Finding the biaxial strain in the (001) plane at which Sr2HfMnO6 (P4/mmm) reaches a set maximum atomic spin moment

Using PBEsol in VASP, I search for the biaxial strain in the (001) plane that gives Sr2HfMnO6 (P4/mmm) a maximum atomic spin moment of 2.653 μB, with a tolerance of 0.006 μB. The workflow only runs at a fixed set of settings, so I can choose among -2.4, -1.2, 0, +1.2 and +2.4 % and no other values.

My first run is at -2.4 % and gives 2.628 μB. Run one was made at the extreme setting and fell short of the target. With the remaining settings all on one side, -1.2 % came next. Its result was 2.649 μB. This result is close enough to the target of 2.653 μB, and I end the search after two runs.